The question was at which strain along [100] under uniaxial stress the density of BaZr2PbO6 (P4/mmm) would reach 7.169 g/cm³, within 0.008 g/cm³, and we answered it with PET-MAD-S 1.6 calculations in UPET. Only the settings -2, -1, 0, +1 and +2 % are admissible for the calculations.

Our first try was at 0 %, which came out at 7.082 g/cm³. At this point the value was too low. We knew that stretching a crystal usually lowers its density, so we moved to -1 %, which gave 7.123 g/cm³. We drew a straight line through the last two points, which hit the target near -2.1 %. We ran at -2 %, the closest setting we had, and got 7.163 g/cm³. This was close enough to 7.169 g/cm³, so no further runs were needed.